Among 12 crystals that contain aluminium, we look for a maximum zone-centre phonon frequency without LO shift of 510.87 cm⁻¹, within 30.00 cm⁻¹. One candidate at a time, MACE-MPA-0 calculations in MACE give the maximum zone-centre phonon frequency without LO shift.

The table below lists the mean nearest-neighbour distance of each candidate from earlier calculations.

```
candidate            mean nearest-neighbour distance (Å)
AlInSbN (P-4m2)                                    2.235
Na2ZrAlBO6 (R3m)                                   1.792
Al2Co3Cu3 (Fmmm)                                   2.510
Al4B4As3N5 (P3m1)                                  1.809
Ti3Al4Co3Cu2 (C222)                                2.556
Mg2AlCuS4 (I-42m)                                  2.336
AlGaBi2 (P-4m2)                                    2.773
Sc4AlGaAs6 (P3m1)                                  2.583
ScAl2GaS6 (R3)                                     2.414
Al3GaS6 (R3)                                       2.394
Al3In (Cu3Au type)                                 2.987
TiAlMoC (P6_3mc)                                   2.259
```

We choose candidates using a trend from earlier results for crystals that contain aluminium: where the mean nearest-neighbour distance is larger, the maximum zone-centre phonon frequency without LO shift is mostly lower.

1. First comes ScAl2GaS6, with a result of 342.79 cm⁻¹.
2. Too low, so we pick AlInSbN, with a smaller mean nearest-neighbour distance of 2.235 Å, and get 495.20 cm⁻¹.

This crystal matches the target of 510.87 cm⁻¹, and the search ends.